Search over share of O replaced by S for a target maximum gap near the Fermi level of Al4CO4 (Cmc2_1)

For Al4CO4 (Cmc2_1), the share of O replaced by S is varied until the maximum gap near the Fermi level comes to 3.741 eV, within 0.100 eV. The calculations use PBEsol in the unnamed code. The available settings are 0, 3.12, 6.25 and 12.5 %, and runs at any other setting are not possible.

Starting at 6.25 % gives 2.041 eV. This is below the target. One run does not show which way to go, so a second run is made at 3.12 %. It gives 2.732 eV.

The direction was right, but the step was too short. Continuing to 0 % gives 3.767 eV. This is within the tolerance, and the search ends after three runs.